Question: which of 12 crystals that contain gallium has a formation energy of -0.92 eV/atom, within 0.05 eV/atom? We calculate the formation energy one candidate at a time, using PET-MAD-S 1.6 in UPET. We already have mean nearest-neighbour distances for all candidates from earlier calculations. They are listed below.

```
candidate	mean nearest-neighbour distance (Å)
GaInCu2S4 (I-4)	2.32
YAl4GaN6 (Cm)	1.91
GaIr2Sb (P-6m2)	2.61
GaIn4Sb3As2 (Imm2)	2.64
GaIn5Sb3As3 (Cm)	2.66
Lu4AlGaIn4N10 (Pm)	2.27
AlGa3Bi2As2 (P3m1)	2.54
Ga2Pt6Ge (P-6)	2.49
Sc4Al2GaN7 (I4mm)	2.05
Ga5InN6 (Cm)	1.96
GaIn3As4 (P-43m)	2.54
AlGa2InS6 (R3)	2.40
```

For crystals that contain gallium, earlier results link mean nearest-neighbour distance and formation energy. A larger mean nearest-neighbour distance usually means a higher formation energy. The choice follows that link.

For GaIn3As4, the first candidate, we get -0.38 eV/atom.

Too high. We move to a smaller mean nearest-neighbour distance and try Lu4AlGaIn4N10 (2.27 Å). The result is -0.93 eV/atom.

The result is close enough to the target. So this crystal is the one we wanted.